A screen of crystals that contain carbon for a chosen minimum optical phonon frequency

Which of 12 crystals that contain carbon has a minimum optical phonon frequency of 183 cm⁻¹, within 6 cm⁻¹? We calculate the minimum optical phonon frequency with GFN1-xTB in tblite, one candidate at a time.

Here is the bulk modulus for each candidate, taken from earlier calculations.

```json
[
  {"candidate": "LiHgC12 (P6/mmm)", "bulk modulus (GPa)": 107.30},
  {"candidate": "LiZnC12 (P6/mmm)", "bulk modulus (GPa)": 117.49},
  {"candidate": "V4C3N (Pm-3m)", "bulk modulus (GPa)": 208.24},
  {"candidate": "Si5PbC6 (P31m)", "bulk modulus (GPa)": 185.88},
  {"candidate": "Si2Ge3C5 (Cm)", "bulk modulus (GPa)": 170.68},
  {"candidate": "Si5SnC6 (P3m1)", "bulk modulus (GPa)": 200.50},
  {"candidate": "Ge7C (P-43m)", "bulk modulus (GPa)": 83.90},
  {"candidate": "GeSnC14 (P-42m)", "bulk modulus (GPa)": 370.74},
  {"candidate": "NbSi5C6 (P3m1)", "bulk modulus (GPa)": 181.84},
  {"candidate": "Ge3C (R3m)", "bulk modulus (GPa)": 93.40},
  {"candidate": "HfSi3C4 (P3m1)", "bulk modulus (GPa)": 162.28},
  {"candidate": "HfTi3CN3 (P4mm)", "bulk modulus (GPa)": 225.56}
]
```

Earlier results for crystals that contain carbon give a useful rule. A higher bulk modulus mostly comes with a higher minimum optical phonon frequency. So the bulk modulus guides the choice. We start with HfSi3C4. The result is 64 cm⁻¹. Too low. We move to a higher bulk modulus and pick GeSnC14, whose bulk modulus is 370.74 GPa. This gives 183 cm⁻¹. So this is the crystal we were looking for.